### Finding the thickness of a film with (11-20) faces that gives MgZnSeS (P3m1) a chosen electron affinity

Using VASP 6.6.1 with PBE, we search for the thickness of a film with (11-20) faces at which MgZnSeS (P3m1) reaches an electron affinity of 3.82 eV, within 0.03 eV. Calculations are available only at the following settings: 4, 8.1, 12.1 and 16.1 Å.

The search begins at 4 Å, where the result is 3.27 eV. Since the first run already sat at one end of the range of settings and its value was too low, the remaining candidates all lie on one side of it. Of these, 12.1 Å comes next, and it gives 3.70 eV. The last step went the right way but not far enough, so the next run is at 16.1 Å, further on. It gives 3.80 eV. This meets the target. At 16.1 Å the value is 3.80 eV, and the search took three runs.